### Selecting from crystals of space group R-3m by mean nearest-neighbour distance

Target: a mean nearest-neighbour distance of 2.02 Å ± 0.03 Å, sought among 10 crystals of space group R-3m. Each candidate is a separate rev-vdW-DF2 calculation in VASP.

The candidates and their previously known mean atomic mass are listed here.

| candidate | mean atomic mass (u) |
|---|---|
| PtSe | 137.03 |
| GaSe | 74.35 |
| Sb4Se3 | 103.42 |
| IN2O | 42.73 |
| MnS2 | 39.69 |
| Li2Mn3F8 | 25.44 |
| NiSb2Te4 | 116.09 |
| YCl | 62.18 |
| BS | 21.44 |
| NaAl2As2 | 45.36 |

Among crystals of space group R-3m, a higher mean atomic mass has mostly gone with a larger mean nearest-neighbour distance in earlier results. The search used this as a guide. Starting with YCl, the calculated mean nearest-neighbour distance is 2.76 Å. Too high. Moving to a lower mean atomic mass, the search takes BS, at 21.44 u, which returns 1.83 Å. Draw a straight line through the last two results. It reaches the target near a mean atomic mass of 29.76 u. The closest remaining candidate is Li2Mn3F8 (25.44 u), and it gives 2.01 Å. That matches 2.02 Å closely enough, so the search stops after three runs.